**Tuning the band gap of HfSe2 (single layer) by share of Se replaced by S**

I wanted to find the share of Se replaced by S at which HfSe2 (single layer) had a band gap of 0.71 eV, to within 0.04 eV, and ran PBE calculations in VASP 6.6.1 to find it. The geometries came from an earlier relaxation with PBEsol. I was limited to runs at 0, 25, 62.5, 87.5 and 100 %, so no intermediate settings were tried.

Starting at 25 %, I got 0.55 eV. This was too low. With only one result I could not tell which way to move, so the second run was at 87.5 %, giving 1.01 eV. A straight line through the last two runs reached the target at about 47 %. The nearest available setting was 62.5 %, which gave 0.69 eV. Since that was close enough to 0.71 eV, no further runs were needed.

Below is the full list of runs, in the same order as they were made.

| share replaced (%) | band gap (eV) |
|---|---|
| 25 | 0.55 |
| 87.5 | 1.01 |
| 62.5 | 0.69 |